Search for the biaxial strain in the (0001) plane that sets the mean nearest-neighbour distance of ZnHgSeS (R3m)

At what biaxial strain in the (0001) plane does the mean nearest-neighbour distance of ZnHgSeS (R3m) reach 2.4283 Å, within 0.0020 Å? Calculations with PET-OMAD-S in UPET 0.3.1 are used to answer this. The available settings are limited to -1, 0, +1 and +2 %.

At 0 %, the first run yields 2.4313 Å. The value so far is too high. Since stretching a crystal usually moves its atoms apart, the next setting is -1 %, which gives 2.4237 Å. No setting meets the target. The target lies between the results for the neighbouring settings -1 % and 0 %, but neither is within the tolerance. The closest is 0 %, with 2.4313 Å. Linear interpolation between the two results reaches 2.4283 Å at about -0.4 %.